Among 16 crystals that contain copper, I searched for one whose density equals 10.589 g/cm³ to within 0.500 g/cm³, using r2SCAN calculations in the unnamed plane-wave code, one candidate at a time. I used the already known mean atomic masses of the candidates, collected in the following table.

```
candidate	mean atomic mass (u)
Al12CuRu (Amm2)	34.9
Ba2Cu3O5 (Cmmm)	54.5
Lu2Ga8Cu (P4/mmm)	88.3
Cr3CuC (Pm-3m)	46.3
Cu2Sn3 (P6_3/mmc)	96.6
Ga2CuPS2 (I-4m2)	49.7
CuAuPd2Sn2 (P-3m1)	118.5
ScZnCuSe3 (Cm)	68.5
ZnCu2O4 (I4_1/a)	36.6
LiCuS (P6_3/mmc)	34.2
In4NiCu (P4/mmm)	96.9
AlCuPt2 (P3m1)	120.2
ZnCuPb2O4 (P4/mmm)	75.9
Ni2CuIr3 (P3m1)	126.3
CuIr3 (P-6m2)	160.1
In2CuAg4Au (Pmm2)	115.2
```

I picked the next candidate using a trend seen in earlier results for crystals that contain copper, where those with a higher mean atomic mass mostly also have a higher density.

The density of CuAuPd2Sn2, the first candidate, is 11.480 g/cm³.

To bring the result down, I turned to In2CuAg4Au, which has a lower mean atomic mass of 115.2 u. Its result is 10.825 g/cm³.

This crystal is therefore the one I was looking for.